For Ca4LiGaAs4 (Cm), the mean nearest-neighbour distance depends on the share of Ca replaced by Sr. The aim is to find the setting that gives 2.78 Å within a tolerance of 0.01 Å, and PET-OMat-S calculations in UPET are used for this. Only a limited set of settings is available for the calculations, namely 0, 25, 50, 75 and 100 %.

A first run is made at 25 %, and a value of 2.71 Å is obtained. This is too low, and from a single run the direction of the next step cannot be known. A second run is therefore made at 75 %, giving 2.75 Å. A further step in the same direction is needed. At 100 %, the calculation gives 2.78 Å. This value is accepted, as it lies within the tolerance of the target.